**Which of the antimony-doped crystals has the wanted maximum gap near the Fermi level?**

Using Quantum ESPRESSO with rev-vdW-DF2, candidates from 11 antimony-doped crystals are calculated one by one until the maximum gap near the Fermi level matches 0.366 eV within 0.030 eV. Before starting, look at the distance to the site's neighbours of the candidates, which earlier calculations provide:

```
candidate,crystal structure,defect,mean distance to neighbours (Å)
Mo2SeS3,P-6m2,"Sb-doped, cell of 36 atoms",2.801
GeBi4Te7,P-3m1,"Sb-doped, cell of 36 atoms",3.184
SnPb3O4,P4mm,"Sb-doped, cell of 32 atoms",2.129
Sc2Ge2Te5,P-3m1,"Sb-doped, cell of 36 atoms",2.874
Mo2Te3Se,P3m1,"Sb-doped, cell of 24 atoms",2.739
WMoTeSe3,P3m1,"Sb-doped, cell of 24 atoms",2.709
PbSe,Cmcm,"Sb-doped, cell of 24 atoms",3.164
Sc4GeTe7,P-3m1,"Sb-doped, cell of 36 atoms",2.967
Al8Se7S,Pm,"Sb-doped, cell of 32 atoms",2.640
Mo4Te7S,P3m1,"Sb-doped, cell of 36 atoms",2.874
SiSn2S4,P2_1/c,"Sb-doped, cell of 28 atoms",2.703
```

Among antimony-doped crystals, earlier results show that a larger distance to the site's neighbours mostly goes with a smaller maximum gap near the Fermi level. We use this to choose the next candidate.

Starting with Sb-doped Al8Se7S, the result is 0.866 eV. That is too high, so the next candidate should have a larger distance to the site's neighbours: Sb-doped GeBi4Te7, with 3.184 Å. It gives 0.381 eV. So Sb-doped GeBi4Te7 is the answer, with 0.381 eV, found after two runs.